Locating the biaxial strain in the (10-10) plane at which Zn2CdHgS4 (P3m1) attains a required mean nearest-neighbour distance

Using SevenNet with SevenNet-l3i5+D3(BJ), we determined which biaxial strain in the (10-10) plane brings the mean nearest-neighbour distance of Zn2CdHgS4 (P3m1) to 2.405 Å, allowing a deviation of 0.001 Å. Runs are available at -1, 0, +1 and +2 % and at no other settings.

At +1 %, the calculated value is 2.398 Å. Given that stretching a crystal usually moves its atoms apart, and that the value found so far is too low, the search continues at +2 %. The result there is 2.405 Å. With the target of 2.405 Å now matched within the tolerance, the search ends after two runs.